Which of 14 point defects in crystals that contain strontium has a change in volume per atom of -2.655 %, within 0.200 %? The change in volume per atom is calculated for one candidate at a time with PBEsol in SIESTA 5.4.2.

The table below lists the distance to the site's neighbours of each candidate, as known from earlier calculations.

| candidate | crystal structure | defect | mean distance to neighbours (Å) |
|---|---|---|---|
| BaSrNb2O6 | P4/mmm | 8.33% F | 2.150 |
| Sr2RuSnO6 | I4/m | 16.7% N | 1.991 |
| SrWO4 | I4_1/a | 6.25% N | 1.853 |
| SrCl2 | fluorite | Ca-doped, cell of 48 atoms | 2.902 |
| Sr3SiO | Pnma | 25% P | 2.824 |
| SrAg2 | Imma | 12.5% La | 3.512 |
| SrLi2 | cubic Laves | La-doped, cell of 48 atoms | 3.711 |
| Sr2AsH | P4/mmm | Ge-doped, −1% biaxial strain in the (001) plane, cell of 32 atoms | 3.224 |
| BaSrSi4 | P2/m | La-doped, cell of 24 atoms | 3.140 |
| BaSrHf2O6 | Cmmm | 8.33% N | 2.130 |
| SrCuO2 | P4/mmm | Bi-doped, cell of 32 atoms | 2.202 |
| Sr2HfRuO6 | I4/m | 8.33% N | 1.968 |
| Ba2SrZr3O9 | P4/mmm | La-doped, cell of 30 atoms | 2.880 |
| SrLiIn3P4 | P-43m | 8.33% Cd | 2.623 |

Among point defects in crystals that contain strontium, a larger distance to the site's neighbours has in earlier results mostly gone together with a smaller change in volume per atom. The search draws on this tendency. The first candidate is Sr2HfRuO6 with 8.33% N. Its change in volume per atom comes out as 0.192 %. The next candidate, SrLiIn3P4 with 8.33% Cd, has a larger distance to the site's neighbours of 2.623 Å, since the last result was too high. It gives -0.142 %. The value lies above the target. A larger distance to the site's neighbours is called for, and La-doped BaSrSi4, at 3.140 Å, gives -2.723 %. This meets the target of -2.655 % within the tolerance. The crystal sought has been found after three runs.